**Tuning the mean nearest-neighbour distance of LaIrSi3 (I4mm) by biaxial strain in the (110) plane**

Task: find the biaxial strain in the (110) plane at which LaIrSi3 (I4mm) has a mean nearest-neighbour distance of 2.514 Å (tolerance 0.001 Å). Calculations are run with r2SCAN in the unnamed code. Runs are possible only at the following settings: -2.25, -1.5, -0.75 and 0 %.

A first run at 0 % gives 2.541 Å. Because stretching a crystal usually moves its atoms apart, and the value obtained so far is too high, the search was moved to -0.75 %. This run gave 2.531 Å. A straight line through the last two runs reaches the target at about -2.03 %. The nearest available setting, -2.25 %, gives 2.514 Å. This meets the target of 2.514 Å within the tolerance. No further runs were made.